This protocol describes a search for the pressure at which the minimum direct gap of Si5GeN8 (R-3m) equals 2.53 eV within 0.01 eV. All runs use AM05 in VASP 6.6.1. The calculations used structures that had first been relaxed with PBEsol. Keep in mind that calculations are possible at 0, 3, 6, 9 and 12 GPa and at no other settings.

Run 1 is made at 0 GPa. Result: 2.37 eV. Because the opening run was made at an extreme setting and already gave a value that is too low, the search can only move in one direction. We continue with 3 GPa, which yields 2.41 eV.

Drawing a straight line through the last two results, we expect the target near 12.0 GPa. The closest setting we can use is 12 GPa. It gives 2.53 eV. Since this value is within the tolerance, we stop here, after three runs.